This search goes through 11 crystals that contain molybdenum to find one with a Fermi velocity of 5.863 ×10⁵ m/s within 0.100 ×10⁵ m/s. The calculations use mBEEF in VASP 6.6.1, one crystal at a time. For each candidate, the mean nearest-neighbour distance is already known from previous calculations. The values are:

\begin{tabular}{lr}
\hline
candidate & mean nearest-neighbour distance (Å) \\
\hline
TiMo3 (Immm) & 2.681 \\
NbVMo2 (F-43m) & 2.708 \\
VMo3 (Immm) & 2.677 \\
MoC (WC type) & 2.183 \\
NbWMo2 (P4/mmm) & 2.740 \\
TiNbMo2 (F-43m) & 2.744 \\
NbMo3 (Immm) & 2.725 \\
TaW2Mo (Heusler) & 2.737 \\
NbMo (Cmmm) & 2.755 \\
NbWMo2 (F-43m) & 2.740 \\
WMo3 (Immm) & 2.713 \\
\hline
\end{tabular}

The choice of candidates is guided by earlier results for crystals that contain molybdenum, in which a larger mean nearest-neighbour distance mostly came with a higher Fermi velocity.

Starting with WMo3, we obtain a Fermi velocity of 7.491 ×10⁵ m/s. This is too high, so a crystal with a smaller mean nearest-neighbour distance is next: VMo3, whose mean nearest-neighbour distance is 2.677 Å. It gives 6.840 ×10⁵ m/s. The result lies above the target. We therefore move to a smaller mean nearest-neighbour distance and calculate MoC (2.183 Å), which yields 5.892 ×10⁵ m/s. This is the crystal that was looked for, so the search ends here.